## Locating a target substitution energy among antimony-doped crystals

Here the task is to find, among 9 antimony-doped crystals, a crystal with a substitution energy of 5.900 eV, within 0.100 eV. The substitution energy is calculated in SIESTA with LDA, candidate by candidate. Earlier calculations give the change in volume per atom of each candidate, as listed below.

| candidate | crystal structure | defect | change in volume (%) |
|---|---|---|---|
| SnO2 | Cmmm | Sb-doped, +1% biaxial strain in the (110) plane, cell of 24 atoms | 0.62 |
| Mo2Te3S | P3m1 | Sb-doped, cell of 24 atoms | 2.22 |
| W2Te3Se | P3m1 | Sb-doped, cell of 24 atoms | -0.78 |
| AlAgTe2 | R-3m | Sb-doped, cell of 28 atoms | -0.26 |
| GeSn3O8 | Immm | Sb-doped, cell of 24 atoms | 1.81 |
| Mg4TeSe3 | P-43m | Sb-doped, cell of 32 atoms | 1.54 |
| VW2MoS8 | Pmm2 | Sb-doped, cell of 24 atoms | 4.03 |
| HfNbS4 | P2/m | Sb-doped, cell of 24 atoms | 4.20 |
| CaMg2Bi2 | P-3m1 | Sb-doped, cell of 30 atoms | -0.50 |

Among antimony-doped crystals, a larger change in volume per atom has mostly gone together with a higher substitution energy in earlier results, and the choice of candidates follows this trend. Sb-doped GeSn3O8 is taken first, with a result of 1.610 eV. To raise the value, a crystal with a larger change in volume per atom is needed. Sb-doped VW2MoS8, with 4.03 %, gives 5.858 eV. The value matches 5.900 eV within the tolerance, so this is the crystal sought.